We determine the pressure for which the volume per atom of CsO2 (I4/mmm) comes to 22.72 Å³, within 0.10 Å³, by a sequence of calculations with PBE in VASP. At settings other than 0, 0.5, 1, 1.5 and 2 GPa, no runs could be done.

The search begins at 0 GPa, where the result is 24.40 Å³. The current result is too high, and pressure lowers the volume per atom. This fixes the side on which the next setting is chosen. At 0.5 GPa the calculation gives 23.77 Å³. Drawing a straight line through the two most recent results gives an estimate of about 1.33 GPa. At the nearest available setting, 1.5 GPa, the value is 22.75 Å³. The result therefore agrees with the target of 22.72 Å³ within the tolerance, and no further run is needed.